# Screening crystals that contain selenium by volume per atom

The task is to find which of 16 crystals that contain selenium has a volume per atom of 12.251 Å³, give or take 0.700 Å³. Each candidate is calculated in turn with rVV10, using the unnamed plane-wave code.

We already know the mean atomic mass of all candidates. The table lists it.

| candidate | structure | mean atomic mass (u) |
|---|---|---|
| Ti2MnSe2S4 | P3m1 | 49 |
| MoSe2 | Pa-3 | 85 |
| Sc2Se3 | Pnma | 65 |
| PdSe2O5 | C2/c | 43 |
| CdSiTe2Se | R3m | 95 |
| ZrSeS | Cm | 67 |
| ZrHfSe6 | P-1 | 93 |
| Bi2Te2Se | R-3m | 150 |
| BiSb3Te2Se4 | Cm | 115 |
| NiSe2 | CdI2 type | 72 |
| MgSe | rock salt | 52 |
| SnPb3Se4 | C2/m | 132 |
| Ti2CrSe2S4 | P3m1 | 48 |
| WSe2 | P6_3/mmc | 114 |
| Mn2SeS | P4mm | 55 |
| H4SeCN2 | P2_12_12 | 15 |

For crystals that contain selenium, earlier results suggest a useful rule: where the mean atomic mass is higher, the volume per atom is mostly larger too. This helps decide which candidate to try.

For MoSe2, tried first, the volume per atom is 21.450 Å³. This is too high, so the next candidate should have a lower mean atomic mass: H4SeCN2, with 15 u. It gives 11.769 Å³. The target of 12.251 Å³ has now been reached closely enough, and this crystal ends the search after two runs.